## Screening crystals that contain manganese for a target band gap

Calculations with HSE03 in VASP are run on 13 crystals that contain manganese in turn. The aim is a band gap of 3.54 eV. The tolerance is 0.20 eV. The calculations start from structures that had already been relaxed with PBEsol. The search uses the known mean atomic mass of each candidate, given below.

```
candidate,mean atomic mass (u)
MnCdAu2Cl6 (R3),77
SrMnO3 (C222_1),38
MnCdSe2 (P3m1),81
MnCdBi2 (P4/nmm),146
KMnF3 (cubic perovskite),30
MnCdS2 (P3m1),58
Li2MnF6 (P-31m),20
Li2MnF6 (P4_2/mnm),20
Cs2MnCl6 (Fm-3m),59
MnCdTe2 (P3m1),106
MnS (Cmc2_1),43
MnSe (rock salt),67
MnHgTe2 (Pmmm),128
```

In earlier results for crystals that contain manganese, the mean atomic mass and the band gap mostly move in opposite directions. Candidates with a higher mean atomic mass are therefore expected to have a smaller band gap. This guides the choice.

The first candidate is SrMnO3. Its band gap comes out as 2.57 eV.

The target is higher than this result. The next choice is Li2MnF6 (P-31m), whose mean atomic mass is lower, at 20 u. It gives 4.53 eV.

From the two latest results, a linear estimate puts the target at a mean atomic mass of 29 u. The next candidate is KMnF3, whose mean atomic mass is 30 u. The calculation gives 3.46 eV.

This crystal is the one that was looked for. The search ends here.